# Target density of Al5Ni (C2/m): scan over biaxial strain in the (001) plane

Calculations with EAM in LAMMPS 22 Jul 2025 were run for Al5Ni (C2/m) to find the biaxial strain in the (001) plane giving a density of 3.464 g/cm³, within 0.010 g/cm³. Only the settings 0, +1.5, +3 and +4.5 % were accessible to the calculations.

A first run was made at 0 %. It gave 3.673 g/cm³.

Because stretching a crystal usually lowers its density, a value that was too high pointed towards +3 %. The run at +3 % gave 3.536 g/cm³.

From the last two runs, a linear estimate placed the target near +4.6 %. We used the closest available setting, +4.5 %, and obtained 3.471 g/cm³.

The value fell within the tolerance around the target of 3.464 g/cm³, which ended the search.

For reference, the runs described above are given below in the order in which they were performed.

| strain (%) | density (g/cm³) |
|---|---|
| 0 | 3.673 |
| 3 | 3.536 |
| 4.5 | 3.471 |